Mean nearest-neighbour distance of AlIn6As2P5 (R3m) as a function of biaxial strain in the (0001) plane

The biaxial strain in the (0001) plane at which the mean nearest-neighbour distance of AlIn6As2P5 (R3m) comes to 2.5617 Å, within 0.0020 Å, is sought. Calculations were performed with PBEsol in SIESTA. No settings other than -1.5, 0, +1.5 and +3 % were considered in the calculations.

A first run is made at 0 %. It gives 2.5434 Å. The next run used +3 %, which gave 2.5604 Å. This setting was chosen on the side indicated by physics, since stretching a crystal usually moves its atoms apart and the preceding value was too low. This value lies within the tolerance, so the search was concluded after two runs.